# Target change in volume per atom for MgGeN2 (P3m1): a scan over pressure

At which pressure does MgGeN2 (P3m1) have a change in volume per atom of -2.874 %, to within 0.200 %? We address this with PET-OMat-S calculations in UPET. Only the settings 2, 4, 6 and 8 GPa were available for the runs.

A first calculation at 8 GPa returns -5.516 %. Since the first setting lies at one end of the range, a result that is too low leaves only one side open. The search moves to 6 GPa. This run gives -4.292 %.

A linear estimate from the last two points puts the target near 3.7 GPa. We run at 4 GPa, the closest setting available. The result is -2.974 %. The tolerance is met, and the search stops after three runs.